Target: strain normal to the plane of 2.36 % for Ba3ZrTi2O9 (P4mm), within 0.30 %. Setting to vary: biaxial strain in the (001) plane. Calculations with PBEsol in Quantum ESPRESSO. The available settings are -2, -1, +1 and +2 %. Nothing in between can be run.

At +2 % the value is -1.59 %. -1 % is next, because a crystal that is stretched in a plane usually gets thinner across it and the value so far is too low. It gives 1.27 %. By a straight line through the last two points, the target lies at about -2.1 %. The run at -2 %, the closest setting available, gives 2.95 %. None of the settings gives a result within the tolerance. The target, 2.36 %, lies between the results of the neighbours -2 % and -1 %. -2 % is nearest, with 2.95 %. A straight line between them gives about -1.6 % at the target.